Among 11 crystals that contain aluminium we look for a crystal whose band gap is 2.774 eV to within 0.060 eV. Each candidate is calculated separately with PBEsol, using Elk. Before these calculations, the structures had been relaxed with a different method, r2SCAN. Known mean atomic masses of the candidates:

```
candidate	structure	mean atomic mass (u)
AlSe	rock salt	53
YScAlN3	Imm2	34
AlGa2SbAs2	P3m1	73
NbCrAlC	P-6m2	46
GaAlAs2	P3m1	62
AlInBN3	P3m1	32
AlP	zinc blende	29
AlRu	CsCl type	64
Al2AsP	P4/mmm	40
AlGaBN3	P3m1	25
Al4SbP3	Amm2	40
```

For crystals that contain aluminium, earlier results suggest that a higher mean atomic mass usually comes with a smaller band gap, so the choice follows that trend.

1. For Al2AsP, chosen first, the result is 0.000 eV.
2. The value is too low. Moving to a lower mean atomic mass, we calculate AlGaBN3, whose mean atomic mass is 25 u, and obtain 2.766 eV.

This crystal is the one sought, and the search ends.